The question is what pressure brings the Drude plasma energy of GaRu (CsCl type) to 7.71 eV, give or take 0.01 eV. It is settled by LDA calculations in VASP. Calculations are limited to 0, 1.5, 3, 4.5 and 6 GPa.

The first run, at 0 GPa, gives 7.68 eV.

3 GPa comes next and gives 7.75 eV. The opening run, made at the end of the range, came out too low, which left only one direction to search.

A straight line through the two latest points meets the target at roughly 1.3 GPa. Next is 1.5 GPa, the nearest available, giving 7.71 eV.

That is within the tolerance, so the search ends here.